# A wanted band gap within a set of crystals of three elements

Using GPAW with GLLB-SC, we calculate the band gap of one candidate at a time until one of the 9 crystals of three elements comes within 0.080 eV of 3.898 eV. Before these calculations, the structures had been relaxed with PBE, which is not the method used for the values here. To guide the search we use the mean atomic mass, already known for each candidate and listed below.

| candidate | mean atomic mass (u) |
|---|---|
| AlGa2P3 (P3m1) | 43.23 |
| ZrSiO4 (Cmmm) | 30.55 |
| Zr3Ge3N8 (R3) | 43.12 |
| ZnCdTe2 (Pmn2_1) | 108.25 |
| WMoO6 (Amm2) | 46.97 |
| Pb4Se3S (Pm-3m) | 137.22 |
| SnPbO3 (P4mm) | 74.78 |
| Zn2TeSe (R3m) | 84.33 |
| Na3Li3Sb2 (P3m1) | 41.66 |

We can use what is known about crystals of three elements. In earlier results, those with a higher mean atomic mass mostly had a smaller band gap, and we choose the next candidate accordingly.

The search starts at AlGa2P3, and the band gap we obtain is 2.733 eV. To bring the result up, we pick a crystal with a lower mean atomic mass, namely ZrSiO4 at 30.55 u. The calculation gives 3.953 eV. That is within the tolerance, so this crystal is the one we wanted.